Among 10 crystals of space group Pm, we looked for a crystal whose minimum direct gap came to 1.46 eV, to within 0.08 eV, running PBEsol+D3 in GPAW for one candidate at a time. The structures we used had already been relaxed with PBEsol, a different method from the one used here. This was the mean atomic mass we already knew for each candidate:

| candidate | mean atomic mass (u) |
|---|---|
| Mg2ZnCdO4 | 36 |
| Al3Ga2InP6 | 43 |
| GaInAsP | 73 |
| Mg4ZnCdAs4 | 57 |
| Al2GaInSe6 | 71 |
| Ga3AlN4 | 37 |
| ZnGa6SiN8 | 39 |
| Zn3CdSeS3 | 60 |
| Al2GaInO6 | 33 |
| Si5GeN8 | 23 |

Earlier results for crystals of space group Pm showed that those with a higher mean atomic mass mostly had a smaller minimum direct gap. We used that to guide the choice. We picked Si5GeN8 to start with, and it came out at 4.18 eV. That was too high, so the next crystal had a higher mean atomic mass. It was Zn3CdSeS3, with 60 u, and it gave 1.50 eV. That matched 1.46 eV, which made this the crystal we had been after.